A wanted refractive index among crystals that contain rubidium: work so far

Among 13 crystals that contain rubidium, I am looking for one with a refractive index of 1.35, within 0.02. I calculate the refractive index one candidate at a time with PBEsol in Quantum ESPRESSO 7.5.

Before choosing, I collected the minimum direct gap of each candidate from earlier calculations, as shown in the following table.

```
candidate     structure  minimum direct gap (eV)
RbN3             P4/mmm                    3.708
RbAuBr4          P2_1/c                    1.532
Rb2InAgF6         Fm-3m                    1.605
RbKH2            P4/mmm                    3.238
Rb2IBr           P4/mmm                    3.923
RbNbO3             P4mm                    2.642
RbF         zinc blende                    5.197
Rb2S               Pnma                    2.050
Rb3Sb2Cl9          P321                    2.397
Rb2Te      antifluorite                    2.142
RbBr          CsCl type                    4.234
RbI           CsCl type                    3.670
Cs3RbI4           Im-3m                    3.514
```

Among crystals that contain rubidium, earlier results show that a larger minimum direct gap mostly goes with a lower refractive index. I let this guide which candidate to try.

1. The first candidate is RbKH2, with a refractive index of 1.83.
2. The value is above the target. I therefore chose RbF, with its larger minimum direct gap of 5.197 eV, and got 1.36.

The calculation for RbF gives 1.36, which meets the target. I needed two runs.